A target Debye temperature among crystals that contain nitrogen

A Debye temperature of 392 K, within 10 K, is wanted from one of 11 crystals that contain nitrogen. Calculations with PET-OMat-S in UPET 0.3.1 test the candidates one after another.

The volume per atom of every candidate is known from earlier calculations. The table lists them.

| candidate | volume per atom (Å³) |
|---|---|
| Hf8C5N (C222) | 14.1 |
| HfVN2 (P-6) | 11.0 |
| AlGaAsN (I2_12_12_1) | 16.3 |
| GdInN2 (R-3m) | 14.3 |
| Pt2NCl (P-4m2) | 15.8 |
| In8AsN7 (Fmm2) | 17.4 |
| CrW4MoN6 (P1) | 10.0 |
| ScAlGaN3 (I4mm) | 10.0 |
| Zr2TiCrN4 (P2/m) | 10.7 |
| Y3Sc4N7 (C2/m) | 12.9 |
| ScAl3Ga2N6 (P3m1) | 11.7 |

Earlier results for crystals that contain nitrogen link the two properties: a larger volume per atom usually means a lower Debye temperature. We use this to choose.

The first calculation, for ScAlGaN3, gives a Debye temperature of 810 K. The result exceeds the target, so a larger volume per atom is needed. Pt2NCl has 15.8 Å³ and gives 192 K. Assuming a straight line through the last two results, the target lies at a volume per atom of about 13.9 Å³. We pick Hf8C5N, whose volume per atom of 14.1 Å³ is closest, and get 428 K. With a straight line through the last two results, we expect the target near a volume per atom of 14.4 Å³. We take GdInN2 (14.3 Å³) and get 370 K. No crystal was found. Judging by the results and the search rule, the wanted volume per atom lies between 14.1 Å³ and 14.3 Å³. Every untried candidate falls outside this window. The nearest value came from GdInN2, with 370 K.